### Looking among crystals that contain antimony for a set effective electron mass

The search covers 12 crystals that contain antimony, looking for an effective electron mass of 0.133 mₑ give or take 0.020 mₑ. Each candidate is calculated in turn, with r2SCAN in VASP.

Earlier calculations give the band gap of each candidate, as listed below.

| candidate | band gap (eV) |
|---|---|
| TiRhSb (half-Heusler) | 0.9 |
| AlGa2SbAs2 (Cm) | 1.0 |
| LaAl2SbO6 (I-42m) | 2.1 |
| FeSbO3 (R3m) | 1.7 |
| Ga6Sb4AsP (Cm) | 0.4 |
| KNa5Sb2 (P3m1) | 0.9 |
| CuAg3Sb4S8 (Pm) | 1.1 |
| Al3GaSb3P (R3m) | 0.7 |
| LuSbO3 (R-3) | 3.4 |
| AgSbS2 (Pnma) | 1.5 |
| AlIn4Sb5 (R3m) | 0.3 |
| Al2In3Sb5 (C2) | 0.8 |

In earlier results for crystals that contain antimony, the effective electron mass was mostly larger where the band gap was larger. This rule, limited to crystals that contain antimony, informs the selection.

The first candidate is Ga6Sb4AsP, with an effective electron mass of 0.038 mₑ.

Too low. The next candidate should have a larger band gap, so Al3GaSb3P (0.7 eV) is tried. It gives 0.151 mₑ.

That result meets the target of 0.133 mₑ, and the search stops after two runs.